Runs with PBEsol in GPAW were used to locate the pressure at which the volume per atom of Al (P6_3/mmc) equals 16.3 Å³ to within 0.1 Å³. Only 0, 1.5, 3 and 6 GPa are available as settings for the runs.

Starting at 6 GPa, the result is 15.3 Å³.

So far the value is too low. The next setting follows from the fact that pressure lowers the volume per atom, which points to 3 GPa. Its result is 15.8 Å³.

Drawing a straight line through the last two results gives roughly 0.0 GPa. The next run is at 0 GPa, the nearest available setting, and gives 16.3 Å³.

That is within the tolerance, so the search stops here.

All runs mentioned so far are collected below in the order they were run.

\begin{tabular}{lr}
\hline
pressure (GPa) & volume per atom (Å³) \\
\hline
6 & 15.3 \\
3 & 15.8 \\
0 & 16.3 \\
\hline
\end{tabular}